## A scan over the biaxial strain in the (0001) plane to reach a wanted density for Bi2Te2Se (R-3m)

Using SevenNet with SevenNet-0+D3(BJ), we search for the biaxial strain in the (0001) plane at which Bi2Te2Se (R-3m) has a density of 8.070 g/cm³, to within 0.010 g/cm³. Runs can be done at -4.5, -3, -1.5 and 0 %, but not at any setting in between or beyond.

The search begins at 0 %, with a result of 7.890 g/cm³. The current result is too low. Given that stretching a crystal usually lowers its density, the setting −1.5 % is the sensible next step, and it yields 7.979 g/cm³. From a straight line through the two latest results, the target should be reached at about −3.0 %. Running at −3 %, the nearest option, gives 8.077 g/cm³. That meets the target of 8.070 g/cm³. The search is complete after three runs.